Question: at which pressure does the mean nearest-neighbour distance of ScHf5 (P-62m) reach 3.1151 Å, within 0.0020 Å? Calculations with PET-MAD-S 1.6 in UPET 0.3.1 answer it. Runs are possible only at 0, 1, 2, 3 and 4 GPa.

Starting at 0 GPa, the calculation returns 3.1399 Å. The value so far is too high. Since pressure usually brings the atoms closer together, the next run uses 1 GPa. It gives 3.1276 Å.

A straight line through the last two results puts the target at roughly 2.0 GPa. At 2 GPa, the nearest setting available, the value is 3.1157 Å. With this result inside the tolerance, the search ends. It takes three runs in all.

This table collects the runs described above and keeps their original order.

```
pressure (GPa)  mean nearest-neighbour distance (Å)
0                                            3.1399
1                                            3.1276
2                                            3.1157
```